For CoNiSn2 (Pmm2), I look for the strain along [100] under uniaxial stress that brings the density of states near the Fermi level to 0.615 states/eV per atom, with a tolerance of 0.006 states/eV per atom. Each run is a PBE calculation in the unnamed code. The settings at which I am able to carry out runs are -1.2, 0, +1.2 and +2.4 %.

A run at 0 % comes first, and it yields 0.571 states/eV per atom. This falls short of the target. To learn which way the value moves, I need a second run, and at +1.2 % I get 0.613 states/eV per atom. That meets the tolerance, and the search is complete.